Here we look for a crystal with a volume per atom of 20.453 Å³, within 0.300 Å³, among 14 crystals that contain nickel. One candidate at a time is calculated with PBEsol using the unnamed code.

As a starting point, the known mean atomic mass of every candidate is listed in the table below.

```
candidate,structure,mean atomic mass (u)
NiCuRu,P3m1,74
MnFe2Co2Ni7,P2/m,58
ZrNi2Sb,P6_3/mmc,83
Al7Ni,Fmmm,31
Ni5Pd2Pt,P4/mmm,88
FeNiAu2,P4/mmm,127
NiPtSi,I-4m2,94
Zn4Ni,I4/mmm,64
In4NiCu,P4/mmm,97
ZnNiPb2,P-3m1,135
NiSi2,I4/mmm,38
NiCu3,P-6m2,62
Fe5Co2Ni2Pt,P4mm,71
In3Ni2Cu,Cmmm,88
```

Among crystals that contain nickel, those with a higher mean atomic mass have mostly shown a larger volume per atom in earlier results. That rule guides the choice here.

1. As a first try, Ni5Pd2Pt gives 12.152 Å³.
2. Because the result is too low, we choose ZnNiPb2, whose mean atomic mass of 135 u is higher. Its result is 20.660 Å³.

This crystal matches the target, which ends the search after two runs.